# Among films that contain indium, one crystal with the wanted surface energy

Which of 12 films that contain indium has a surface energy of 1.427 J/m², within 0.040 J/m²? The surface energy is calculated with MACE-MPA-0+D3(BJ) in MACE, one candidate at a time. For each candidate, previous calculations provide the mean nearest-neighbour distance, as shown below.

| candidate | crystal structure | film | mean nearest-neighbour distance (Å) |
|---|---|---|---|
| In6SbAs2P3(10-10) | P31m | 12.8 Å | 2.5769 |
| In5Sb2AsP2(11-20) | R3m | 6.5 Å | 2.6178 |
| In3Ru(100) | P4_2/mnm | 10.5 Å | 2.6892 |
| In2O3(0001) | R-3c | 4.9 Å | 2.0509 |
| InSb(110) | zinc blende | 7.0 Å | 2.8118 |
| InAs(110) | zinc blende | 10.9 Å | 2.6325 |
| Ga2InN3(010) | Cm | 10.0 Å | 1.9480 |
| Al2InAsP2(100) | Imm2 | 8.0 Å | 2.3822 |
| Al3InSb3As(11-20) | R3m | 13.0 Å | 2.5783 |
| Y2Sc2InN5(110) | I4mm | 7.0 Å | 2.2318 |
| Al2InSbAs2(100) | Imm2 | 8.4 Å | 2.5088 |
| In4AsP3(11-20) | R3m | 4.2 Å | 2.5193 |

Previous calculations on films that contain indium show a tendency for the surface energy to be lower when the mean nearest-neighbour distance is larger, and this informs the selection.

1. Starting with In6SbAs2P3(10-10), the result is 0.625 J/m².
2. Since the result is too low, In2O3(0001) is chosen next for its smaller mean nearest-neighbour distance of 2.0509 Å. The result is 1.448 J/m².

This matches the target of 1.427 J/m² within the tolerance, so the search is complete.